We want to find the share of V replaced by W at which V (bcc) has a bulk modulus of 201 GPa, to within 6 GPa. The calculations use PBEsol in Quantum ESPRESSO 7.5. In this set of calculations, runs are possible at 0, 25, 50, 75 and 100 % and nowhere in between.

We start at 50 % and get 266 GPa. The value is too high, and one run alone does not show the direction, so we add a run at 0 %. Result: 198 GPa.

That meets the target, so we stop after two runs. Between the runs, interpolation suggests 201 GPa is reached precisely at about 2.2 %.